This workflow searches 11 crystals that contain fluorine for one whose electronic permittivity equals 2.3 to within 0.1, calculating candidates one after another with PBEsol in the unnamed code.

Each candidate's minimum direct gap has been calculated before, and the table below summarizes these results.

\begin{tabular}{lr}
\hline
candidate & minimum direct gap (eV) \\
\hline
CsMgF3 (cubic perovskite) & 6.88 \\
CaHfF6 (Fm-3m) & 7.54 \\
Sr2CdSe2F2 (P-4m2) & 1.90 \\
CaSiF6 (Fm-3m) & 7.53 \\
NaLi2F3 (Immm) & 7.47 \\
ZrIn2F6 (C2/m) & 3.09 \\
SrCa2F6 (P-3m1) & 7.21 \\
CdPtF6 (R-3) & 2.20 \\
Ba2CuO2F (R-3m) & 2.25 \\
Tl2SiF6 (Fm-3m) & 4.78 \\
PbClF (P4/nmm) & 3.35 \\
\hline
\end{tabular}

Since, among crystals that contain fluorine, the electronic permittivity has mostly been lower where the minimum direct gap is larger, the workflow takes this into account when choosing the next candidate.

Beginning with CsMgF3, the workflow obtains an electronic permittivity of 2.5. This is too high, so the next candidate should have a larger minimum direct gap. The choice is SrCa2F6, whose minimum direct gap is 7.21 eV, and it gives 2.3. This crystal satisfies the target within the tolerance, which ends the search after two runs.